Screening of crystals of space group Amm2 for a target mean nearest-neighbour distance

Among 8 crystals of space group Amm2, the one with a mean nearest-neighbour distance of 2.1646 Å, within 0.0100 Å, is sought. The mean nearest-neighbour distance is calculated for one candidate at a time with r2SCAN in the unnamed code.

For all candidates, the mean atomic mass is available beforehand. The values are listed below.

| candidate | mean atomic mass (u) |
|---|---|
| BaSn2PbO6 | 67.79 |
| TiNbB2 | 40.60 |
| La2B3C | 53.71 |
| BaHf2PbO6 | 79.75 |
| AlGa2InAs4 | 72.62 |
| Ag5PS4Cl2 | 64.12 |
| Ba4Bi2PN | 126.53 |
| NaLaZr2O6 | 44.03 |

The choice of the next candidate was guided by earlier results for crystals of space group Amm2, according to which the mean nearest-neighbour distance mostly rises with the mean atomic mass.

Starting with NaLaZr2O6, a value of 2.1339 Å is obtained. Since the value is too low, the search moves to a higher mean atomic mass. For La2B3C, with 53.71 u, 1.8791 Å is obtained. Contrary to the expected trend, the value for La2B3C lies further from the target. This shows that the mean atomic mass is not the only relevant factor, and further candidates are calculated. Since the value is too low, the search moves to a higher mean atomic mass. For BaHf2PbO6, with 79.75 u, 2.1674 Å is obtained. This is within the tolerance of the target, 2.1646 Å, and this crystal is therefore identified as the one sought. The search ended after three runs.